The task is to find the thickness of a film with (110) faces that gives ZnSe (zinc blende) an electron affinity of 4.2 eV within 0.1 eV. Each run is an LDA+U calculation in VASP. The crystal structures were relaxed with PBE beforehand, and these calculations use those geometries. We can run the calculations at 4.1, 8.1, 12.2 and 16.2 Å and at no other setting.

At 16.2 Å, the first calculation gives 4.5 eV. The opening run was at the limit of the settings and gave too high a value. All other settings are therefore on the same side, and 12.2 Å came next. It returned 4.4 eV.

The change was in the right direction but fell short, so I continued to 4.1 Å, which gives 3.8 eV. With the target between the values at 4.1 Å and 12.2 Å, the next setting is 8.1 Å. The result there is 4.2 eV. That is within the tolerance, so the search stops here.

Here are all the runs described above, in the order they were made:

```
thickness (Å)  electron affinity (eV)
16.2                              4.5
12.2                              4.4
4.1                               3.8
8.1                               4.2
```